Aim of this series: pick out, from 10 crystals that contain silicon, a crystal with a minimum direct gap of 7.000 eV within 0.200 eV, calculating one candidate at a time with PBE0@PBE in GPAW. Before these runs, the structures had been relaxed using PBE. Listed below is the mean atomic mass of each candidate, known in advance.

| candidate | structure | mean atomic mass (u) |
|---|---|---|
| SiGeO4 | P6_3 | 27.45 |
| SiPN3 | Amm2 | 20.22 |
| Si3N4 | Fd-3m | 20.04 |
| SiO2 | P3_121 | 20.03 |
| MgHfZnSiO6 | R3 | 39.23 |
| SiO2 | Ima2 | 20.03 |
| ZnAg2SiSe4 | I-4 | 78.14 |
| SiGe | zinc blende | 50.36 |
| Ge2SiN4 | R3m | 32.77 |
| MgSiO3 | C2/c | 20.08 |

Earlier results for crystals that contain silicon showed that those with a higher mean atomic mass mostly had a smaller minimum direct gap. This guided the choice of candidates.

First candidate: ZnAg2SiSe4. Its minimum direct gap came out as 2.427 eV.

Since the value was too low, the next candidate needed a lower mean atomic mass. MgHfZnSiO6, at 39.23 u, was run and gave 6.617 eV.

The last two results, joined by a straight line, placed the target near a mean atomic mass of 35.67 u. The nearest candidate left, Ge2SiN4 at 32.77 u, was run next and gave 3.762 eV.

The run on Ge2SiN4 did not follow the rule of thumb and took the result away from the target. Other factors besides the mean atomic mass were at work. The search went on. Since the value was too low, the next candidate needed a lower mean atomic mass. SiO2 (Ima2), at 20.03 u, was run and gave 8.413 eV.

Fitting a straight line to the last two results pointed to a mean atomic mass of about 23.90 u. Next was SiGeO4, with 27.45 u, the nearest available. Result: 6.965 eV.

Its result lay within the tolerance, so this was the crystal looked for. The search ended after five runs.